At which strain along [100] under uniaxial stress does the volume per atom of Si5GeN8 (Pm) come to 10.975 Å³, within 0.007 Å³? Calculations with CHGNet 0.3.0 in the chgnet package give the answer. Results can be looked up for the settings -1.6, -0.8, 0, +0.8 and +1.6 %, but not for any intermediate setting.

We start at −1.6 %, which gives 10.918 Å³. We know that stretching a crystal usually gives it more volume. With the value too low, the next run uses 0 % and gives 10.990 Å³. The runs at −1.6 % and 0 % fall on either side of the target. A run at −0.8 %, in between, gives 10.955 Å³. For the settings available, 10.975 Å³ cannot be hit. It lies between the results of the neighbouring settings −0.8 % and 0 %, and neither is within the tolerance. The nearest result is 10.990 Å³, from 0 %. Drawing a straight line between the two gives about −0.34 % for the target.